A value of the share of Pb replaced by Cd is looked for at which the Debye temperature of PbF2 (fluorite) lies within 5 K of 229 K. The calculations are done in VASP 6.6.1 with PBEsol. Calculations can be run only at the following settings: 0, 25, 50, 75 and 100 %.

A value of 274 K is found in the first run, which is made at 75 %. Here the result lies too high. To find out which way to go, a second run is needed, and it is made at 50 %. A value of 251 K is obtained. By a linear estimate through the last two points, about 26 % would be needed. The run is therefore made at 25 %, the nearest available setting, and gives 241 K.

The direction of the last step was correct, but a larger change is needed. The calculation is therefore repeated at 0 %, and 226 K is found. The difference from the target, 229 K, is now within the tolerance, so the search can be ended. For exactly 229 K, a setting of about 5.0 % would be needed, if the runs are interpolated.